The aim is to find the strain along [010] under uniaxial stress at which MgZn2CdTe4 (Pmm2) has a band gap of 1.023 eV, to within 0.007 eV. Calculations use PW91 in GPAW. The geometries used here come from a prior PBE relaxation. Runs are possible only at 0, +1.5, +3 and +4.5 %.

First run: 0 %, giving 1.073 eV. The starting setting was at the edge of the range, and its value is too high. So the search can only move one way. Next is +3 %, with a result of 0.975 eV.

A straight line through the last two runs reaches the target at about +1.5 %. The nearest available setting is +1.5 %. It gives 1.024 eV. The target is met within the tolerance, and the search is complete.